To determine at which biaxial strain in the (001) plane the mean nearest-neighbour distance of WMo4C5 (Amm2) comes to 2.1697 Å (within 0.0020 Å), we performed a series of PBEsol calculations with the unnamed code. Runs can be carried out only at -1.6, -0.8, 0, +0.8 and +1.6 %, with no intermediate settings.

Starting at 0 %, we obtain 2.1803 Å. With the current value too high, the choice of the next setting follows from the fact that stretching a crystal usually moves its atoms apart. Accordingly, -1.6 % is calculated next and yields 2.1590 Å. A straight line through the last two runs reaches the target at about -0.80 %. The nearest available setting is -0.8 %, which gives 2.1698 Å. The value is within the tolerance, which ends the search.